This section searches 11 crystals of two elements for one with a maximum zone-centre phonon frequency without LO shift of 271 cm⁻¹, to within 10 cm⁻¹. Candidates are calculated one at a time with PBEsol in VASP. The known values of the mean atomic mass for the candidates are collected in the following table.

| candidate | structure | mean atomic mass (u) |
|---|---|---|
| PdSi | P2_13 | 67.25 |
| Al2Ni | I4/mmm | 37.55 |
| CoB | Pnma | 34.87 |
| HfPd2 | I4/mmm | 130.44 |
| TiPt3 | Cu3Au type | 158.28 |
| Li3Zn | I4/mmm | 21.55 |
| Ti3W5 | R32 | 132.85 |
| SrO | rock salt | 51.81 |
| TaCu2 | P6/mmm | 102.68 |
| CoPd | P4/mmm | 82.68 |
| MnGa | P4/mmm | 62.33 |

The choice was guided by a trend seen in earlier results for crystals of two elements, namely that a higher mean atomic mass mostly comes with a lower maximum zone-centre phonon frequency without LO shift.

Starting with HfPd2, the calculated maximum zone-centre phonon frequency without LO shift is 193 cm⁻¹. Since the result lies below the target, the next candidate should have a lower mean atomic mass. This is TaCu2, with 102.68 u, and its calculation gives 259 cm⁻¹. The last two results define a straight line that reaches the target at a mean atomic mass of about 97.63 u. Of the candidates not yet calculated, CoPd (82.68 u) is closest, and its result is 235 cm⁻¹. The calculation for CoPd departs from the expected trend and moves away from the target. This indicates that other factors besides the mean atomic mass play a part. The search continues with the remaining candidates. Since the result lies below the target, the next candidate should have a lower mean atomic mass. This is PdSi, with 67.25 u, and its calculation gives 280 cm⁻¹. This crystal is therefore the one that was sought, found after four runs.